The goal is a pressure of 17 GPa for Cu (Pm-3m), within 1 GPa. We vary the volume per atom and calculate with PBEsol in the unnamed code. Calculations are available only at 11.561, 11.81, 11.985, 12.612, 13.138 and 14.714 Å³.

At 14.714 Å³, the result is −11 GPa.

Because a smaller volume means a higher pressure, a result that is too low points to 12.612 Å³. That setting gives 6 GPa.

A straight line through the last two runs reaches the target at about 11.25 Å³. The nearest available setting is 11.561 Å³. It gives 22 GPa.

Drawing a straight line through the last two results points to about 11.89 Å³. At the nearest setting, 11.81 Å³, the result is 17 GPa.

The tolerance is met, and the search ends here.